## Pressure as a control on the density of Co3PdPt2O6 (C2/m)

My aim in this section is to find the pressure at which Co3PdPt2O6 (C2/m) attains a density of 10.68 g/cm³, to within 0.03 g/cm³. The calculations were done with r2SCAN, using VASP 6.6.1. Calculations are available only at the following settings: 0, 4, 8 and 16 GPa.

A first calculation at 0 GPa yields 10.37 g/cm³. The value so far is too low. Since pressure raises the density, I move to 4 GPa, which gives 10.53 g/cm³. A straight line through the last two runs reaches the target at about 7.8 GPa. The nearest available setting is 8 GPa, and there I obtain 10.69 g/cm³. The result falls within the tolerance, and three runs were enough to reach it.

The table below lists all the runs described above, in the order in which I made them.

```
pressure (GPa)  density (g/cm³)
0                         10.37
4                         10.53
8                         10.69
```